Which of the sheets that contain hafnium has the wanted work function

Among 10 sheets that contain hafnium, I looked for one with a work function of 4.832 eV, within 0.040 eV. I calculated the work function with PBE+D3(BJ) in the unnamed code, one candidate at a time. Here are the candidates with their mean nearest-neighbour distance, as found in earlier calculations:

| candidate | form | mean nearest-neighbour distance (Å) |
|---|---|---|
| ZrHfTe2Se2 | single layer | 2.744 |
| ZrHfTaSe6 | single layer | 2.633 |
| HfTaSe4 | 4 layers | 2.613 |
| HfTiSe2S2 | single layer | 2.504 |
| Hf4Te6SeS | single layer | 2.738 |
| HfVS4 | single layer | 2.419 |
| HfTe2 | 3 layers | 2.875 |
| Zr2HfTaS8 | 2 layers | 2.498 |
| ZrHf2Nb2S10 | single layer | 2.506 |
| Hf3SnSe2S6 | 2 layers | 2.571 |

I chose candidates using a trend from earlier results for sheets that contain hafnium. Within this group, a larger mean nearest-neighbour distance is mostly accompanied by a smaller work function. The search began with ZrHf2Nb2S10, which gave a work function of 5.712 eV. To bring the value down, I turned to a crystal with a larger mean nearest-neighbour distance. That was ZrHfTe2Se2, at 2.744 Å, which gave 4.853 eV. ZrHfTe2Se2 gives 4.853 eV, close enough to 4.832 eV. In total I needed two runs.